Among 9 crystals that contain cobalt, one with a mean nearest-neighbour distance of 2.2930 Å, within 0.0100 Å, was sought. Candidates were calculated one after another with PBEsol, using GPAW 26.7.0. The candidates are listed below with their known mean atomic mass.

```
candidate,mean atomic mass (u)
ZrVCo6Ge5 (P-6m2),66.1
CoS (NiAs type),45.5
Y2FeCo3B4 (C222),45.4
CoRh (P4/mmm),80.9
CoAuAs (P-62m),110.3
GaCo2Re (Heusler),93.4
Co3Ru (P-6m2),69.5
FeCo4W3P4 (Pm),80.6
CoRuSi2 (P2_1),54.0
```

The search was guided by a trend seen earlier for crystals that contain cobalt: where the mean atomic mass was higher, the mean nearest-neighbour distance was mostly larger as well.

1. For the first candidate, CoRuSi2, the result was 2.3304 Å.
2. The result was too high, so a crystal with a lower mean atomic mass was taken next: CoS, whose mean atomic mass is 45.5 u. It gave 2.2893 Å.

This crystal matched the target of 2.2930 Å, and the search was ended after two runs.